Calculations with GPAW at the LDA level are used to find the biaxial strain in the (10-10) plane at which GaP (wurtzite) has a density of 4.28 g/cm³ ± 0.01 g/cm³. The permitted settings are -2, -1, 0, +1 and +2 %. No other values can be requested.

The search starts at 0 %, which gives 4.17 g/cm³. -1 % is chosen next. The value so far is too low, and stretching a crystal usually lowers its density. The run with -1 % gives 4.23 g/cm³. From the last two points, a straight line predicts the target at about -1.8 %. Running at -2 %, the nearest available value, gives 4.28 g/cm³. This value meets the target within the tolerance, and the search is finished after three runs.